# Crystals of space group Pmm2 with a specified density

Among 8 crystals of space group Pmm2, a crystal is sought whose density is 8.0 g/cm³ ± 0.3 g/cm³. Candidates are calculated one by one with PBEsol in VASP 6.6.1. Values of mean atomic mass, already known for all candidates, are as follows.

```
candidate       mean atomic mass (u)
NaVSeO                          42.2
MnCo2Ni4Pt                      75.3
Nb4ZnAl6Ag2Si3                  56.2
TaNbW2C2N2                      86.7
Co2AgIr                        104.5
In3SbP2                         88.0
AlIn3N4                         53.4
ZrTi2CoSi4                      44.8
```

Among crystals of space group Pmm2, a higher mean atomic mass has in earlier results mostly gone with a higher density. The choice of candidates follows this rule.

1. The first candidate is TaNbW2C2N2, with a density of 13.7 g/cm³.
2. The value is above the target, which calls for a lower mean atomic mass. Nb4ZnAl6Ag2Si3, at 56.2 u, gives 6.0 g/cm³.
3. Since the value lies below the target, MnCo2Ni4Pt is chosen for its higher mean atomic mass of 75.3 u. It yields 11.2 g/cm³.

Outcome after three runs: no match. Expected range of mean atomic mass, from the results and the search rule: 56.2 u to 75.3 u. Untried candidates in this range: none. Closest result: Nb4ZnAl6Ag2Si3, at 6.0 g/cm³.